Which of 14 point defects in crystals that contain cadmium has a substitution energy of 4.8 eV, within 0.2 eV? We calculated the substitution energy with PBEsol in Quantum ESPRESSO 7.5, one candidate at a time. The table below lists the change in volume per atom of each candidate from earlier calculations.

```
candidate   crystal structure                      defect  change in volume (%)
CdAs2                  I4_122  Ga-doped, cell of 24 atoms                  -0.8
Cd2SeS                   P3m1  Sb-doped, cell of 36 atoms                   1.0
Zn5CdS6                  P3m1   P-doped, cell of 36 atoms                  -0.1
MgZnCdO3                 P3m1   P-doped, cell of 24 atoms                   5.2
CdSnSb2                   R3m  In-doped, cell of 28 atoms                   0.6
In2CdO4                spinel   P-doped, cell of 28 atoms                   3.6
Be3CdSe3S                 R3m   I-doped, cell of 32 atoms                   3.0
CdGeP2                    R3m  Al-doped, cell of 28 atoms                  -0.7
CdSe              zinc blende  In-doped, cell of 32 atoms                   1.1
CdHgSeS                  P3m1   I-doped, cell of 36 atoms                   2.2
Cd4Te2SeS                 R3m  Al-doped, cell of 32 atoms                  -0.4
BaCd11               I4_1/amd  In-doped, cell of 24 atoms                   0.8
Cd                        hcp  Al-doped, cell of 36 atoms                   0.0
Zn2Cd2SeS3               P3m1  Li-doped, cell of 32 atoms                  -0.4
```

We guided the choice by a trend seen in earlier results for point defects in crystals that contain cadmium. Those with a larger change in volume per atom mostly show a higher substitution energy.

For Al-doped Cd, the first candidate, the substitution energy is 0.5 eV.

To raise the result, we chose P-doped In2CdO4, whose change in volume per atom is larger (3.6 %). This gives 4.9 eV.

This crystal meets the target of 4.8 eV, and the search ends.